## Searching among crystals that contain calcium for a chosen formation energy

The question here is which of 16 crystals that contain calcium has a formation energy of -0.78 eV/atom, within 0.10 eV/atom. The formation energy is calculated with r2SCAN in VASP 6.6.1, one candidate at a time. Earlier calculations give the volume per atom for every candidate, as listed in the following table.

| candidate | structure | volume per atom (Å³) |
|---|---|---|
| CaZn3F8 | Pm-3m | 11.1 |
| CaMg2CdSe4 | Cm | 29.1 |
| CaF2 | Pmc2_1 | 14.2 |
| CaZrO3 | cubic perovskite | 13.9 |
| BaCaTi2O6 | Amm2 | 12.2 |
| CaHgBiF | P4/nmm | 23.2 |
| Ca3GeSe4 | Pmmm | 25.5 |
| CaMgAsCl | Pmm2 | 24.3 |
| Ca2AuAs | Heusler | 23.6 |
| Ca2NbSnO6 | P4/mmm | 13.0 |
| Ca2SiO4 | I4/mmm | 10.6 |
| CaHfAl2O6 | P4/mmm | 9.6 |
| Ca2Ge | antifluorite | 30.9 |
| CaCuAs | P6_3/mmc | 19.9 |
| Ba3Ca | Cu3Au type | 60.7 |
| CaTe | rock salt | 32.6 |

Earlier results for crystals that contain calcium show that those with a larger volume per atom mostly have a higher formation energy. This guides the choice of the next candidate. Starting with Ba3Ca, we obtain 0.04 eV/atom. Being above the target, this points to a smaller volume per atom, so we try Ca2Ge at 30.9 Å³. It yields -0.71 eV/atom. This crystal is the one we were looking for, found after two runs.